Out of 8 crystals of three elements, I want one whose effective hole mass comes to 0.450 mₑ within 0.020 mₑ. The calculations use PBEsol in Elk, and I do them for one candidate at a time. The crystal structures were relaxed beforehand with r2SCAN.

I collected the band gap of the candidates from earlier calculations in the following table.

<table>
<tr><th>candidate</th><th>structure</th><th>band gap (eV)</th></tr>
<tr><td>HfIrSb</td><td>half-Heusler</td><td>0.9</td></tr>
<tr><td>KAgCl2</td><td>P-3m1</td><td>2.5</td></tr>
<tr><td>CaMg2N2</td><td>P-3m1</td><td>2.1</td></tr>
<tr><td>TiIrAs</td><td>half-Heusler</td><td>0.7</td></tr>
<tr><td>GaAlN2</td><td>P-4m2</td><td>2.8</td></tr>
<tr><td>AlInP2</td><td>P3m1</td><td>1.4</td></tr>
<tr><td>YInN2</td><td>P3m1</td><td>1.2</td></tr>
<tr><td>CsCaH3</td><td>cubic perovskite</td><td>2.9</td></tr>
</table>

I picked the candidate using earlier results for crystals of three elements, where the effective hole mass is mostly larger when the band gap is larger. For CsCaH3, the first candidate, I get 0.847 mₑ. Since the result is above the target, I picked a crystal with a smaller band gap: CaMg2N2, at 2.1 eV. It gives 0.457 mₑ. That is within tolerance of the target, so this is the crystal the search was for.